**Reaching a chosen change in volume per atom in Al3In3Sb3As2P (Cm) by adjusting pressure**

We want to find the pressure at which Al3In3Sb3As2P (Cm) attains a change in volume per atom of -0.97 %, to within 0.10 %. This is done with a series of calculations using PBEsol in VASP. Runs can be made at 0.5, 1, 1.5 and 2 GPa, but not at values in between or beyond these.

The search opens with a run at 1 GPa, and the result is -1.75 %. Because the value falls short of the target and one point alone does not reveal the trend, we add a run at 1.5 GPa, which yields -2.56 %. A straight line through the last two runs reaches the target at about 0.52 GPa. The nearest available setting is 0.5 GPa, and there the result is -0.90 %. With this result inside the tolerance, the search stops, having taken three runs in total.